ZrO2 (P4_2/nmc), maximum zone-centre vibration frequency. Want 667.7 cm⁻¹, within 2.0 cm⁻¹. Will scan share of Zr replaced by Hf. MACE-MPA-0+D3(BJ) calculations in MACE 0.3.16. Settings are limited to 0, 25, 50, 75 and 100 %. Other values cannot be run.

Initial setting 25 %. Got 684.9 cm⁻¹. Value too high so far. Direction unknown, so tried 0 %. Got 668.3 cm⁻¹. 668.3 cm⁻¹ at 0 %. Close enough to 667.7 cm⁻¹. Search finished after two runs.